We sought the biaxial strain in the (001) plane at which the in-plane stress of IrMoO5 (Amm2) reaches −15.76 GPa, within 1.00 GPa, using r2SCAN calculations in VASP. Within this study, runs can be made at -2.4, -1.2, +1.2 and +2.4 % and at no other setting.

Starting from +1.2 %, we obtain 6.54 GPa. At this stage the result was too high. It is known that more stretching needs more tensile stress, so −1.2 % was chosen next, giving −7.34 GPa. At −2.4 %, the setting closest to the linear estimate of −2.7 %, the result is −15.58 GPa. This meets the target: at −2.4 %, the value is −15.58 GPa, after three runs in total.